From 11 crystals of space group R3m that contain sulfur, a crystal with a minimum direct gap of 2.865 eV, within 0.070 eV, was sought. Each candidate was calculated individually with r2SCAN in VASP 6.6.1.

Earlier calculations had given the formation energy of every candidate. These values are collected in the following table.

| candidate | formation energy (eV/atom) |
|---|---|
| IrHS2 | -0.368 |
| ScCdPS | -1.026 |
| GeSnSeS | -0.280 |
| Mg4CdS5 | -1.479 |
| MgCd3SeS3 | -0.985 |
| AlCdSbS | -0.577 |
| Cd7Se3S4 | -0.770 |
| BeHgS2 | -0.562 |
| BiSbS3 | 0.293 |
| Zn2Cd3Se2S3 | -0.800 |
| Zn3CdSe3S | -0.830 |

The choice was guided by earlier results for crystals of space group R3m that contain sulfur, in which a higher formation energy mostly went with a smaller minimum direct gap.

Starting with Zn3CdSe3S, we obtained 1.683 eV.

As the last result was too low, the search moved to a lower formation energy and took Mg4CdS5 (-1.479 eV/atom), giving 2.841 eV.

This crystal met the requirement, and the search ended after two runs.